Among 10 crystals of space group R-3m that contain nitrogen, which has a density of 7.1 g/cm³, within 0.4 g/cm³? We calculate the density for one candidate after another with LDA in VASP.

The candidates and their known mean atomic masses:

| candidate | mean atomic mass (u) |
|---|---|
| ZrNb4N5 | 53.29 |
| V5CN4 | 32.27 |
| ScAl2GaN4 | 28.08 |
| Ta5CN4 | 97.28 |
| Sc4AlN5 | 27.68 |
| SrHfN2 | 73.53 |
| V2Si3CN4 | 25.42 |
| Ca2HN | 23.79 |
| TiWN2 | 64.93 |
| W3N2 | 115.91 |

In earlier results for crystals of space group R-3m that contain nitrogen, crystals with a higher mean atomic mass mostly have a higher density. This rule, which applies to crystals of space group R-3m that contain nitrogen, directs the search.

Start with W3N2. The result is 17.4 g/cm³. The result exceeds the target. We therefore choose ZrNb4N5, whose mean atomic mass is lower (53.29 u), and obtain 8.4 g/cm³. The value exceeds the target, so the choice moves to a lower mean atomic mass. V5CN4 (32.27 u) gives 6.4 g/cm³. The search stops here after three runs. The rule and the data collected up to this point place the mean atomic mass of the wanted crystal between 32.27 u and 53.29 u, and none of the remaining candidates falls in that range. Of all results, V5CN4's value of 6.4 g/cm³ came closest.